The share of Hg replaced by Zn at which the band gap of MgCdHg2Te4 (Pmm2) reaches 0.350 eV, within 0.050 eV, was determined from PBE calculations performed with VASP. No runs are possible at settings other than 0, 25, 50, 75 and 100 %.

A value of 0.613 eV resulted from the initial run at 50 %. The first result is above the target, so a second point at 25 % was calculated to find the direction of change. A value of 0.383 eV was obtained. The deviation from the target of 0.350 eV is smaller than the tolerance, and the search was stopped at this point.